We require the biaxial strain in the (100) plane that brings the minimum direct gap of BaSrTi2O6 (P4/mmm) to 2.015 eV (tolerance 0.010 eV). Runs were made with GPAW at the PBE level. Structural relaxation was carried out separately, with PBEsol, prior to these calculations. Runs are limited to -1.2, 0, +1.2 and +2.4 %, and no intermediate settings are available.

At +1.2 % the result is 2.046 eV. Too high, and the direction is not yet known, so a second point was taken at +2.4 %, giving 1.993 eV. Neither +1.2 % nor +2.4 % gives a result within tolerance, although the target of 2.015 eV lies between them and no setting sits between the two. The closer of the pair is +2.4 %, with 1.993 eV. Interpolating linearly gives an estimate of about +1.9 %.